**Finding the pressure that gives NbCu2 (P6_422) a chosen lattice parameter c**

For NbCu2 (P6_422), the lattice parameter c should reach 7.0046 Å, within 0.0040 Å. The pressure needed is found with PBE in VASP. The choice is limited to 0, 1.5, 3 and 4.5 GPa, since runs are possible only there.

At 0 GPa, the first run gives 7.0322 Å.

The value so far is too high. Since pressure usually shortens the lattice parameters, the next setting is 3 GPa, which gives 6.9831 Å.

A linear estimate from the last two runs puts the target near 1.7 GPa. The closest available setting is 1.5 GPa, which gives 7.0059 Å.

That is close enough to 7.0046 Å. The search needed three runs in all.

All runs described above are collected here in order.

```
pressure (GPa)   c (Å)
0               7.0322
3               6.9831
1.5             7.0059
```